Out of 10 crystals that contain nitrogen, one with a transverse speed of sound of 5.9 km/s is sought, within 0.1 km/s. Each candidate is calculated in turn with SevenNet-l3i5 in SevenNet. The mean atomic mass of every candidate is known beforehand:

```
candidate          mean atomic mass (u)
YGaN2 (P3m1)                         47
YSc2In2N5 (Imm2)                     48
ZrHf3N4 (R-3m)                       85
La4Te3N2 (Pnnm)                     107
HfVN2 (P4/mmm)                       64
Zr2V2C3N (R-3m)                      42
AlN (zinc blende)                    20
YSc2AlN4 (I4/mmm)                    33
Y6AlN7 (C2/m)                        47
YSc2N3 (P2_1/m)                      37
```

For crystals that contain nitrogen, earlier results show that the transverse speed of sound is mostly lower where the mean atomic mass is higher. This helps in choosing which candidate to try. For a start, Y6AlN7 is taken. Its transverse speed of sound is 4.1 km/s. The result is below the target. A crystal with a lower mean atomic mass is next, AlN at 20 u, and it gives 5.9 km/s. That matches the target of 5.9 km/s, so this is the crystal sought. The search stops here.